Using the unnamed code with r2SCAN+D3(BJ), we determine the pressure at which the volume per atom of Te2C (Pbcn) comes to 32.97 Å³, allowing a tolerance of 0.30 Å³. Runs are limited to 0, 0.5, 1 and 2 GPa, and no intermediate settings are available.

At 0 GPa, the starting point, the result is 34.94 Å³. Physically, pressure lowers the volume per atom. As the value so far is too high, the next run was made with 1 GPa, which yields 31.35 Å³.

The last two results define a straight line that meets the target at about 0.55 GPa. At 0.5 GPa, the nearest setting available, the value is 32.85 Å³. The target value is thus reached within the tolerance, and the search ends at this point.